Screening crystals that contain oxygen by volume per atom

Which of these 12 crystals that contain oxygen reaches a volume per atom of 12.34 Å³, to within 0.20 Å³? To find out, we run MACE-MPA-0 calculations in MACE, one crystal after another.

The following table gives the mean atomic mass of each candidate, known before the search starts.

\begin{tabular}{lrr}
\hline
candidate & structure & mean atomic mass (u) \\
\hline
YScGa2O6 & P2\_1/c & 37 \\
Ta6O & C2/m & 157 \\
KLaHf2O6 & Pmm2 & 63 \\
CaCeZr2O7 & Imma & 43 \\
TaPbAsO6 & P312 & 62 \\
SrCaRh3O8 & R3m & 43 \\
BaSrBi4O12 & P2/m & 70 \\
TaAlO4 & Cmc2\_1 & 45 \\
Li2BeSiO4 & Pc & 14 \\
CaHf2ZnO6 & P4/mmm & 56 \\
Ba2NbRuO6 & Fm-3m & 56 \\
Hf2TiSnO8 & Cm & 54 \\
\hline
\end{tabular}

In earlier results for crystals that contain oxygen, the volume per atom was mostly larger where the mean atomic mass was higher. We use that to pick the next candidate.

For Ta6O, the first candidate, we get 16.68 Å³.

The result is above the target. Next is KLaHf2O6, whose mean atomic mass is lower at 63 u, and it comes out at 14.12 Å³.

Too high, so we pick a candidate with a lower mean atomic mass. YScGa2O6 has 37 u and gives 12.17 Å³.

The result lies within the tolerance, which makes this crystal the answer.